Which of the films that contain rubidium reaches the wanted ionisation energy?

Among 14 films that contain rubidium, we look for an ionisation energy of 4.61 eV, within 0.20 eV. One candidate at a time, PBE calculations in VASP give the ionisation energy.

The table below lists the band gap of each candidate from earlier calculations.

| candidate | crystal structure | film | band gap (eV) |
|---|---|---|---|
| RbKAu2(110) | Heusler | 14.5 Å | 0.513 |
| RbMnBr3(10-10) | P6_3/mmc | 19.8 Å | 1.213 |
| Rb2PdC2(11-20) | P-3m1 | 10.9 Å | 1.000 |
| Rb2TeCl6(111) | Fm-3m | 12.2 Å | 2.718 |
| Cs3RbNa2Au6Se6(010) | – | 11 Å, Na at the surface | 1.414 |
| Rb2O(10-11) | R-3m | 7.3 Å | 0.372 |
| Rb2KScH6(110) | Fm-3m | 6.5 Å | 3.011 |
| Cs4RbF5(010) | C2/m | 6.4 Å | 3.847 |
| CsRbGa2S4(100) | C2 | 14.1 Å | 2.733 |
| CsRbO(11-20) | – | 8 Å, Rb at the surface | 0.377 |
| RbLuSO(11-20) | R3m | 3.7 Å | 2.839 |
| RbNaTiF6(110) | F-43m | 12.0 Å | 4.249 |
| CsRbLu2Se4(010) | C2/m | 10.4 Å | 1.841 |
| CsRbH2(11-20) | R-3m | 4.4 Å | 2.320 |

Among films that contain rubidium, a larger band gap mostly goes with a higher ionisation energy, according to earlier results. This guides which candidate we try. First comes RbKAu2(110), with a result of 3.44 eV. This is too low, so we move to a crystal with a larger band gap: Cs3RbNa2Au6Se6(010), with 1.414 eV. It gives 4.25 eV. Fitting a straight line to the last two results gives about 1.814 eV for the band gap. The closest candidate left is CsRbLu2Se4(010) (1.841 eV), which yields 4.04 eV. Contrary to the rule of thumb, the value for CsRbLu2Se4(010) lies further off, so the band gap is not the whole story. Since the value is too low, we try CsRbH2(11-20), which has a larger band gap (2.320 eV). It gives 3.21 eV. The result for CsRbH2(11-20) runs against the rule of thumb, so other factors besides the band gap play a part. We need a higher result, so we take Rb2KScH6(110), with a larger band gap of 3.011 eV. The calculation gives 4.41 eV. So this crystal is the one we look for, found after five runs.